Which of these 10 crystals of space group Pmmm has a density of 6.400 g/cm³, within 0.300 g/cm³? We calculate the density one candidate at a time with MACE-MPA-0 in MACE 0.3.16.

Here is the mean atomic mass of each candidate, which we already know:

| candidate | mean atomic mass (u) |
|---|---|
| NbCoIrRu | 111 |
| Ba2Sn2SO5 | 62 |
| YSc3In2N6 | 45 |
| Zr2SiGe | 71 |
| NiCuPd4Sn2 | 98 |
| Mn2Ni4PdPt | 81 |
| Ti2ZnSi | 47 |
| Ta2SiGe | 116 |
| SiGeSn2S8 | 50 |
| SiGeO4 | 27 |

Previous calculations on crystals of space group Pmmm show a pattern: where the mean atomic mass is higher, the density is mostly higher as well. This steers our choice.

The first candidate is Ti2ZnSi, and it gives 5.299 g/cm³. Since we fell short, the next candidate is SiGeSn2S8, whose mean atomic mass is higher at 50 u. It comes out at 3.751 g/cm³. The result for SiGeSn2S8 moved away from the target, against the rule of thumb, so the mean atomic mass is not all that matters. We carry on with the search. To bring the value up to the target, we chose a crystal with a higher mean atomic mass, namely Mn2Ni4PdPt at 81 u. The result is 10.476 g/cm³. The straight line through the last two results reaches the target at a mean atomic mass of about 62 u, so Ba2Sn2SO5, with 62 u, is next. It comes out at 6.198 g/cm³. With that, we have found the crystal we wanted, and no further candidates need checking.